## Finding the pressure that gives AlIn4BN6 (P3m1) the wanted density

The question here is at which pressure the density of AlIn4BN6 (P3m1) reaches 6.582 g/cm³, within 0.030 g/cm³. Calculations with PBEsol in VASP are used to answer it. Calculations can be run only at the following settings: 0, 4, 8, 12 and 16 GPa.

At 16 GPa, the first calculation gives 6.702 g/cm³. So far the result is too high. It is known that pressure raises the density, and this points to 8 GPa as the next setting. That run gives 6.434 g/cm³. Drawing a straight line through the last two results gives about 12.4 GPa for the target. The closest setting that can be run is 12 GPa. It gives 6.572 g/cm³. That is within the accepted range of the target, so the search finishes here.

The following table gives each run in turn, in the same order as the calculations were done.

```
pressure (GPa),density (g/cm³)
16,6.702
8,6.434
12,6.572
```